# The volume per atom of crystals that contain barium and the search for a target value

The aim is to find, among 13 crystals that contain barium, a crystal whose volume per atom is 18.683 Å³ within 0.900 Å³. Each candidate is calculated in turn with PBE in the unnamed plane-wave code.

The mean atomic mass of each candidate is already known:

```
candidate         structure  mean atomic mass (u)
BaZr2O5                Cmcm                    50
BaZn2H6               Fm-3m                    30
BaMgSbF              P4/nmm                    76
Ba2TaC2               P-6m2                    96
Ba2C                 P6/mmm                    96
Ba2SnC6              P4/mmm                    52
BaCaSe3    cubic perovskite                    83
Ba3Bi2                P-3m1                   166
BaMg2B2              I4/mmm                    42
BaMg3H3                P4mm                    30
BaS                  P4/mmm                    85
BaSi12                P-31m                    36
BaTa2Cu               P-6m2                   141
```

Among crystals that contain barium, a higher mean atomic mass mostly goes with a larger volume per atom, according to earlier results. The choice of candidate follows this.

Ba2TaC2 comes first. Its volume per atom is 23.288 Å³.

Too high, so the search moves to a lower mean atomic mass. BaMgSbF, at 76 u, gives 26.507 Å³.

BaMgSbF goes the wrong way, which shows that mean atomic mass is not all that matters. The search continues from here. Since the value is too high, BaMg2B2 follows, with its lower mean atomic mass of 42 u. The result is 18.295 Å³.

Its result matches the target of 18.683 Å³ within the tolerance, and the search stops after three runs.